To see at which strain along [100] under uniaxial stress WMoTe2Se2 (Pm) attains a transverse strain of 0.6 %, within 0.1 %, we run a sequence of calculations with rev-vdW-DF2 in VASP 6.6.1. It is worth stating the constraint explicitly: the only settings available for runs are -2, -1, +1 and +2 %.

Starting at +1 %, we find -0.3 %. The value so far is too low. Since a crystal that is stretched in one direction usually shrinks across it, the next setting should lie on the side this indicates, and so we take -1 %, which gives 0.3 %. A linear estimate from the last two runs puts the target at roughly -2.0 %. The nearest setting is -2 %, which gives 0.6 %. With this the target of 0.6 % is reached within the tolerance, and the search ends after three runs.